The target is a bulk modulus of 42.8 GPa, with a tolerance of 4.0 GPa, among 15 crystals of space group R3m. Each candidate is calculated in turn with MACE-MPA-0 in MACE 0.3.16.

Earlier calculations give the mean nearest-neighbour distance for every candidate, as listed here.

| candidate | mean nearest-neighbour distance (Å) |
|---|---|
| Bi5Sb3 | 3.0255 |
| LiGaAsI | 2.5620 |
| In4CdAs4Se | 2.6677 |
| Al2B2Sb2AsP | 2.2077 |
| SrCaTeS | 3.0402 |
| MnFeNiPt | 2.5491 |
| MgZn4O5 | 2.0011 |
| B7Sb3P4 | 2.0447 |
| Li2Ag | 2.8119 |
| AlInSbN | 2.1702 |
| AlGa7P6N2 | 2.2217 |
| AlGaCO | 1.9255 |
| Sc2GaIn2N5 | 2.2552 |
| Zr2NiPtSn2 | 2.6645 |
| La2AgIrSb2 | 2.7994 |

Within crystals of space group R3m, earlier results point to a lower bulk modulus for those with a larger mean nearest-neighbour distance, in most cases. This serves as a guide in the search. Starting with Al2B2Sb2AsP, the calculation gives 83.8 GPa. Too high. The search turns to MnFeNiPt, whose mean nearest-neighbour distance of 2.5491 Å is larger, and finds 132.5 GPa. This does not fit the rule of thumb: the result for MnFeNiPt is further from the target, showing that mean nearest-neighbour distance alone does not settle it. The search continues. Since the value is above the target, a candidate with a larger mean nearest-neighbour distance is chosen: SrCaTeS, at 3.0402 Å. Its result is 40.5 GPa. With this result, the search has found its crystal.